The question considered here is at which biaxial strain in the (110) plane the density of Sc3AlInN5 (I4mm) reaches 5.18 g/cm³, to within 0.01 g/cm³. It is answered by calculations with PBEsol in VASP. Calculations can be performed only at the following settings: 0, +1, +2 and +3 %.

Starting at 0 %, one obtains 5.22 g/cm³. The value obtained so far is too high. Since stretching a crystal usually lowers its density, the next run is made at +2 %, which gives 5.08 g/cm³.

A straight line through the last two runs reaches the target at about +0.6 %. The nearest available setting is +1 %, which gives 5.15 g/cm³. Although the target of 5.18 g/cm³ is enclosed by the results for 0 % and +1 %, two neighbouring settings, both miss the tolerance. The best available setting is therefore +1 %, with 5.15 g/cm³. By linear interpolation, the target would be reached at about +0.6 %.

The table below records each run in the sequence in which it was performed.

```
strain (%)  density (g/cm³)
0                      5.22
2                      5.08
1                      5.15
```